Aim of these runs: find the share of P replaced by As at which the lattice parameter a of Ga3P2N (Cmc2_1) comes to 11.1308 Å within 0.0200 Å. Method: LDA, program: SIESTA. I can only run the calculations at 0, 25, 50, 75 and 100 %.

At 0 % the first run gives 10.8076 Å.

My first run was at one end of the range of settings, and its value came out too low. That leaves only settings on one side, so I ran 50 % next. It gives 10.9619 Å.

The step went the right way but fell short. At 100 %, further on, I get 11.1257 Å.

That is inside the tolerance, and I need no further runs.